# Tuning the strain normal to the plane of ZrTiNbN3 (I4mm) by biaxial strain in the (001) plane

Exercise: at which biaxial strain in the (001) plane does the strain normal to the plane of ZrTiNbN3 (I4mm) reach -0.5 %, within 0.1 %? Calculations with PBE in Quantum ESPRESSO 7.5 answer this. We may compute the crystal at -1, -0.5, +0.5 and +1 % and at no other setting.

Run 1, at +0.5 %, gives -0.2 %. So far the result is too high, and a crystal that is stretched in a plane usually gets thinner across it. This points to +1 %, which gives -0.5 %. This matches -0.5 % within the tolerance, which ends the search.